At which strain along [001] under uniaxial stress does the density of ScTi4TaGa8 (C2/m) equal 7.076 g/cm³, within 0.005 g/cm³? PBE calculations in VASP are used to answer this. Runs are available at -3, -2, -1 and 0 % and at no intermediate or further settings.

A first run at 0 % results in 6.981 g/cm³. Because stretching a crystal usually lowers its density, a value that is too low indicates which side to search. The next setting was −2 %, and the result was 7.045 g/cm³. A straight line through the last two runs reaches the target at about −3.0 %. The nearest available setting is −3 %, which gives 7.077 g/cm³. This meets the target within the tolerance. The search stops here, with three runs made in total.